The task is to find the strain along [001] under uniaxial stress that brings the mean nearest-neighbour distance of ScInN2 (P4/mmm) to 2.2969 Å, within 0.0009 Å. Each run is a PBE calculation in SIESTA. Runs are available only at 0, +1, +2 and +3 %.

At 0 %, the first run yields 2.3092 Å. The search starts at the edge of the range of settings. That first value is already too high. So every remaining candidate lies on one side. Next comes +1 %. The result is 2.3028 Å. The last two runs define a straight line. That line hits the target at roughly +1.9 %. The run at +2 %, the nearest setting, gives 2.2969 Å. This falls within the tolerance. No further runs are needed.